A target shear modulus among crystals of two elements

The target is a shear modulus of 71.09 GPa, with a tolerance of 2.00 GPa. We compute candidates from 8 crystals of two elements one after the other, using r2SCAN in VASP 6.6.1. The table below lists the volume per atom of each candidate from earlier calculations.

| candidate | structure | volume per atom (Å³) |
|---|---|---|
| Ni3Au | Cu3Au type | 12.29 |
| PdPt | P4/mmm | 15.11 |
| Ag2Te | P2_1/c | 23.05 |
| InPd3 | Cu3Au type | 16.06 |
| AlCu2 | I4/mmm | 12.30 |
| RbF | rock salt | 22.38 |
| YIn3 | Cu3Au type | 24.61 |
| ZrAl3 | Cu3Au type | 17.01 |

Among crystals of two elements, a larger volume per atom has mostly gone together with a lower shear modulus in earlier results, and the search makes use of this.

The first candidate is AlCu2, and its shear modulus comes out as 49.93 GPa.

The result lies below the target. We move to a smaller volume per atom and choose Ni3Au (12.29 Å³), which yields 71.35 GPa.

This crystal matches the target of 71.09 GPa, and the search stops after two runs.